### Finding the pressure that gives ZnCu2SnO4 (P4mm) the wanted density

The target is a density of 5.87 g/cm³ for ZnCu2SnO4 (P4mm), within 0.04 g/cm³, and the setting to be found is the pressure. All runs use rev-vdW-DF2 in VASP 6.6.1. Runs are possible at 0, 1.5, 3, 4.5 and 6 GPa and at no other setting.

At 0 GPa, the first calculation gives 5.59 g/cm³. The value so far is too low. Since pressure raises the density, the next run moves to 3 GPa, which gives 6.11 g/cm³. The straight line through the last two points crosses the target at about 1.6 GPa. Running at 1.5 GPa, the closest available setting, gives 5.89 g/cm³. The run at 1.5 GPa, with 5.89 g/cm³, meets the target of 5.87 g/cm³. This took three runs in total.